### Tuning the lattice parameter a of NaAuBr2 (R-3m) by pressure

The goal is a lattice parameter a of 4.2858 Å for NaAuBr2 (R-3m), within 0.0020 Å. The setting varied is the pressure. Calculations use WC in SIESTA. Only the settings 0, 0.5, 1 and 2 GPa are available for runs.

A first calculation is made at 0 GPa. It returns 4.2894 Å. The value so far is too high. Since pressure usually shortens the lattice parameters, the next setting is taken from the side this points to. That setting is 0.5 GPa. It gives 4.2813 Å. No available setting meets the tolerance. The neighbouring settings 0 GPa and 0.5 GPa give results on either side of 4.2858 Å. Of the two, 0 GPa comes closest, with 4.2894 Å. Linear interpolation places the target near 0.22 GPa.